Which share of Y replaced by Sc gives YB2 (P6/mmm) a lattice parameter a of 3.229 Å, within 0.007 Å? Each run is a MACE-MPA-0 calculation in MACE. Only the settings 0, 25, 50, 75 and 100 % are open for runs.

Run 1 at 100 % yields 3.131 Å. First run at an extreme setting: the value is too low. All remaining settings lie on one side of it. Next is 75 %, with a result of 3.167 Å. On a straight line through the last two runs, the target falls at about 32 %. The run at 25 %, closest to that, gives 3.231 Å. That is near enough to 3.229 Å, so the search ends after three runs.